### HgTe (zinc blende): solving for the share of Te replaced by Se that yields a given mean nearest-neighbour distance

This search looks for the share of Te replaced by Se that brings the mean nearest-neighbour distance of HgTe (zinc blende) to 2.8821 Å within 0.0080 Å, using VASP with PBE. Only the following settings are available for runs: 0, 25, 50, 75 and 100 %.

The first run, at 50 %, gives 2.7740 Å.

Too low so far. A second run at 0 % will show which direction to take, and it gives 2.8823 Å.

Since the value is within the tolerance, the workflow stops at this point.

An interpolation between the calculated points puts exactly 2.8821 Å at around 0.1 %.